Calculations with rev-vdW-DF2 in VASP are used to identify the biaxial strain in the (0001) plane that brings the in-plane stress of BN (P6_3/mmc) to 14.23 GPa, within 3.00 GPa. The set of permitted settings comprises -2.4, -1.2, +1.2 and +2.4 % and nothing beyond these.

At −1.2 %, the first run produces a value of −13.78 GPa.

The result so far is too low. The relation that more stretching needs more tensile stress determines the side on which the search continues, and the calculation at +2.4 % yields 23.20 GPa.

A straight line through the last two runs reaches the target at about +1.5 %. The nearest available setting is +1.2 %, which gives 12.27 GPa.

The value falls within the accepted tolerance, which brings the search to an end after three runs.

The following table summarizes all runs in the order in which they were performed.

| strain (%) | in-plane stress (GPa) |
|---|---|
| −1.2 | −13.78 |
| 2.4 | 23.20 |
| 1.2 | 12.27 |